Selecting among crystals that contain lithium a crystal with a chosen maximum zone-centre phonon frequency without LO shift

Here we search 12 crystals that contain lithium for one with a maximum zone-centre phonon frequency without LO shift of 417 cm⁻¹, accepting a deviation of 50 cm⁻¹. The calculations, made one candidate at a time, use PBEsol in the unnamed code.

We start from earlier calculations, which provide the mean nearest-neighbour distance of each candidate. The following table summarizes them.

| candidate | structure | mean nearest-neighbour distance (Å) |
|---|---|---|
| Sr2LiPt | R3m | 2.85 |
| NaLiCu2S2 | Immm | 2.27 |
| Li2Te | antifluorite | 2.79 |
| NaLiIn2Se4 | C222_1 | 2.60 |
| SrLiP | P-62m | 2.86 |
| Li4CuF5 | I4/mmm | 1.98 |
| LiNbO3 | R3c | 1.92 |
| Li2CO3 | C2/m | 1.54 |
| Li2HCl | R-3m | 2.29 |
| LiHS | Ama2 | 1.73 |
| KNa2LiO2 | I4mm | 2.12 |
| LiIn2AgSe4 | I-4 | 2.56 |

Earlier results for crystals that contain lithium show that those with a larger mean nearest-neighbour distance mostly have a lower maximum zone-centre phonon frequency without LO shift. We use this trend to guide our choice.

A first calculation is made for LiIn2AgSe4. The result is 334 cm⁻¹. The result falls short of the target. Following the rule of thumb, we move to a smaller mean nearest-neighbour distance and calculate NaLiCu2S2, whose mean nearest-neighbour distance is 2.27 Å. The result is 427 cm⁻¹. This crystal meets the target within the tolerance, which concludes the search.